For 11 crystals that contain scandium I look for a longitudinal speed of sound of 7.1 km/s, allowing 0.1 km/s. The longitudinal speed of sound is calculated in UPET with PET-OMAD-S, one candidate after another.

I list the candidates with their mean atomic mass, which is known in advance.

```
candidate,structure,mean atomic mass (u)
Y3ScAg4,Im-3m,92.9
ScInN2,P4/nmm,46.9
CsScSe2,R-3m,84.0
Y3ScNi4Bi4,P-43m,115.2
YSc3Sb4,R-3m,88.9
YSc2InN4,I4/mmm,43.7
Li3ScPd4,Im-3m,61.4
ScGaInN3,P-3m1,45.3
YScInN3,P3m1,48.5
LiScAl6,Fm-3m,26.7
Sc2GaInN4,R-3m,41.3
```

The choice is guided by a trend seen earlier for crystals that contain scandium. Where the mean atomic mass is higher, the longitudinal speed of sound is mostly lower. I start with LiScAl6 and obtain 7.3 km/s. Too high. I therefore pick Sc2GaInN4, whose mean atomic mass is higher at 41.3 u, and obtain 7.1 km/s. This is the crystal I was looking for.